# Finding the share of Si replaced by C that gives Si3Ge (P-4m2) a target shear modulus

Target: a shear modulus of 110.7 GPa ± 8.0 GPa for Si3Ge (P-4m2). The setting varied is share of Si replaced by C, and each run is a PET-OMat-S calculation in UPET. The available settings are limited to 0, 33.3, 50, 83.3 and 100 %.

A first calculation at 100 % returns 207.8 GPa.

The first run used a setting at one end of the available range, and its value was too high. Only settings on one side therefore remain, and the next is 83.3 %, which gives 196.7 GPa.

Moving further in the same direction, to 50 %, gives 113.8 GPa.

The result at 50 %, 113.8 GPa, is within tolerance. In total, three runs were needed.